**Finding the share of As replaced by Sb that gives GaIn5As6 (Cm) a target lattice parameter a**

At which share of As replaced by Sb does the lattice parameter a of GaIn5As6 (Cm) come to 19.468 Å, within 0.070 Å? To answer this, SevenNet-l3i5+D3(BJ) calculations are run in SevenNet at several settings. Runs are available only at the following settings: 0, 16.7, 50, 83.3 and 100 %.

The search starts at 0 %, where the result is 18.648 Å. With the first run at the edge of the available settings already too low, the search can only continue in one direction. It proceeds to 16.7 %, where the result is 18.907 Å. From the last two runs, a linear estimate puts the target at about 53 %. The run is made at 50 %, the nearest available setting, and gives 19.429 Å. This value matches 19.468 Å within the tolerance, which ends the search.